# Which biaxial strain in the (001) plane gives ZrCd2 (I4/mmm) the wanted strain normal to the plane

The aim was to find the biaxial strain in the (001) plane at which the strain normal to the plane of ZrCd2 (I4/mmm) reached −4.022 %, within 0.400 %. Calculations with PET-OMAD-S in UPET were used. Runs were possible only at -3, -1.5, +1.5 and +3 %.

The first run, at −1.5 %, gave 2.118 %. The last value came out too high. As a crystal that is stretched in a plane usually gets thinner across it, the appropriate side was clear, and +1.5 % produced −2.040 %. A linear estimate from the last two runs put the target near +2.9 %. The run at +3 %, the closest setting available, gave −3.988 %. As this lay within the tolerance, the search stopped here, having used three runs.